Finding the pressure that gives Ca2TiVO6 (P4/mmm) a target lattice parameter c

For Ca2TiVO6 (P4/mmm), we look for the pressure that gives a lattice parameter c of 7.5739 Å within 0.0040 Å, using PBEsol calculations in the unnamed plane-wave code. Runs are possible only at 0, 1.5, 3, 4.5 and 6 GPa, and the search therefore stays within this set.

We begin with a run at 0 GPa. It gives 7.6143 Å. The current value is too high. Since pressure usually shortens the lattice parameters, the search moves to 1.5 GPa, which gives 7.5943 Å. The last two runs define a line that meets the target at roughly 3.0 GPa. We take the nearest setting, 3 GPa, and get 7.5744 Å. This lies within the tolerance, and the search ends after three runs.